# Finding the biaxial strain in the (100) plane that gives Sr2NbAlO6 (P4/mmm) the mean nearest-neighbour distance we want

We run SevenNet with SevenNet-l3i5 on Sr2NbAlO6 (P4/mmm) and change the biaxial strain in the (100) plane until the mean nearest-neighbour distance lands on 2.080 Å, within 0.003 Å. We can only run calculations at -3, -2, -1 and 0 %, so those are the settings we have to work with.

At −1 %, our first calculation gives 2.089 Å. Right now we are too high. Here the physics helps: stretching a crystal usually moves its atoms apart. That points us to −2 %, which gives 2.073 Å. Between −2 % and −1 % there is no other setting, and the target of 2.080 Å lies between their results. Neither is within the tolerance, so we report the closer one, −2 %, with 2.073 Å. Linear interpolation puts the target at about −1.6 %.